### Searching crystals that contain gallium for a crystal with the minimum direct gap I need

Here 8 crystals that contain gallium are screened for a minimum direct gap of 1.29 eV, with a tolerance of 0.05 eV, by calculating one candidate after the other with LDA in SIESTA 5.4.2. The candidates and their volumes per atom, as obtained in earlier calculations, are as follows:

```
candidate  structure  volume per atom (Å³)
GaIn2Se3          P1                  26.7
Ga4AsP3         Amm2                  20.4
GaAl3As4       P-43m                  22.6
Al4GaN5          R3m                  10.4
MgTiGaIr       F-43m                  14.4
Ga2TeSe         P3m1                  26.5
Mg2GaAuS4      I-42m                  21.4
AlGa2AsP2       P3m1                  20.8
```

The choice of candidates is guided by earlier results for crystals that contain gallium, in which a larger volume per atom has mostly gone together with a smaller minimum direct gap.

Starting with Mg2GaAuS4, the calculation gives 1.63 eV. The result is too high, so a crystal whose volume per atom is larger comes next. That is GaAl3As4 (22.6 Å³), which gives 1.28 eV. This is the one we were after, which ends the search after two runs.